## Adjusting pressure to obtain a given mean nearest-neighbour distance for Sb2TeS2 (I4/mmm)

The question taken up next concerns Sb2TeS2 (I4/mmm): which pressure gives it a mean nearest-neighbour distance of 2.7514 Å, to within 0.0040 Å? It is settled by calculations with PBEsol in VASP. Calculations are available at 0, 2, 4 and 8 GPa and at no other settings.

A first calculation is made at 0 GPa and returns 2.8306 Å. So far the result is too high. It is known that pressure usually brings the atoms closer together, and this points the search toward 2 GPa. The value there is 2.8076 Å. A linear estimate from the last two results puts the target near 6.9 GPa. The closest setting that can be used is 8 GPa, where the result is 2.7526 Å. The target of 2.7514 Å is thereby met within the tolerance, after three runs in all.